The density of TiSi2GeO8 (P-1) depends on the pressure, and rigid-ion Morse runs in LAMMPS are used to find where it reaches 4.75 g/cm³, within 0.01 g/cm³. Calculations can be performed at 0, 4, 8, 12 and 16 GPa only.

The first run, at 0 GPa, gives 4.62 g/cm³.

It is known that pressure raises the density. As the value so far is too low, 8 GPa is the appropriate next setting. It yields 4.75 g/cm³. The result matches the target 4.75 g/cm³ within the tolerance, so no further runs are needed.